### The strain along [010] under uniaxial stress at which MgSn2O5 (Cmcm) reaches the wanted minimum direct gap

Our aim was to tune the strain along [010] under uniaxial stress until the minimum direct gap of MgSn2O5 (Cmcm) came within 0.007 eV of 2.105 eV. All runs were done in GPAW 26.7.0 with PBEsol. The runs were limited to -1, 0, +1 and +2 %, so no other settings were available to us.

The first run, at +1 %, gives 2.059 eV. This is too low, and one run cannot tell us which way to go, so we tried -1 % next. It gives 2.153 eV.

A straight line through the last two runs reaches the target at about 0.0 %. The nearest setting we can use is 0 %, and it gives 2.108 eV. We stopped here, since this result is within the tolerance. In total the search took three runs.